A crystal with an ionisation energy of 5.218 eV, within 0.040 eV, was sought among 13 films that contain tellurium. The ionisation energy was calculated for one candidate after another with PBEsol in GPAW 26.7.0. The table below gives the mean nearest-neighbour distance for each candidate, as obtained in earlier calculations.

| candidate | crystal structure | film | mean nearest-neighbour distance (Å) |
|---|---|---|---|
| Sn2TeSe(11-20) | R-3m | 4.3 Å | 2.790 |
| Cd5HgTe3Se3(010) | Cm | 13.4 Å | 2.647 |
| MgCdTe2(11-20) | P3m1 | 9.2 Å | 2.746 |
| CsInTe3(010) | P2_1/c | 13.3 Å | 2.988 |
| Sn3Te2Se(10-10) | P-3m1 | 7.6 Å | 2.873 |
| ZnCdHgTe3(010) | Imm2 | 9.0 Å | 2.683 |
| Cd2HgTe2S(010) | Imm2 | 8.9 Å | 2.633 |
| ZnCd2Te2S(11-20) | P3m1 | 8.6 Å | 2.539 |
| AgInTe2(11-20) | R-3m | 4.2 Å | 2.616 |
| InTlTe2(101) | I4/mcm | 8.1 Å | 2.879 |
| TlBiTeSe(11-20) | R3m | 6.6 Å | 2.829 |
| CaMgTe2(11-20) | P3m1 | 7.1 Å | 2.808 |
| CdTe(110) | zinc blende | 11.5 Å | 2.767 |

The candidates were chosen with the help of earlier results for films that contain tellurium, in which a larger mean nearest-neighbour distance mostly goes together with a lower ionisation energy.

1. First, ZnCd2Te2S(11-20) was calculated, with a result of 5.415 eV.
2. The result exceeded the target, and AgInTe2(11-20), whose mean nearest-neighbour distance was 2.616 Å, was chosen for its larger mean nearest-neighbour distance. It gave 5.374 eV.
3. A linear estimate from the last two results places the target at a mean nearest-neighbour distance of about 2.909 Å. The nearest remaining candidate is InTlTe2(101), at 2.879 Å, which gave 4.786 eV.
4. From a straight line through the last two results, a mean nearest-neighbour distance of about 2.686 Å would be needed. ZnCdHgTe3(010), with 2.683 Å, is the closest of those left and gave 5.083 eV.
5. By a linear estimate through the last two results, the target lies at a mean nearest-neighbour distance of about 2.594 Å. Among the remaining candidates, Cd2HgTe2S(010) is closest, at 2.633 Å, and gave 5.184 eV.

This crystal is therefore the one that was looked for, and the search was ended there.